For La3YO6 (Cm), the strain normal to the plane is to be brought to 1.1 % within 0.1 % by choosing the biaxial strain in the (001) plane. Runs use PBEsol in VASP 6.6.1. Calculations are limited to -2, -1, +1 and +2 %.

Starting at +2 %, the value comes out at -1.0 %. The value so far is too low. Since a crystal that is stretched in a plane usually gets thinner across it, the next setting is +1 %, on the side this points to. It gives -0.5 %.

Drawing a straight line through the last two results puts the target near -2.2 %. At -2 %, the nearest available, the value is 1.1 %. The result is within the tolerance. The search is complete after three runs.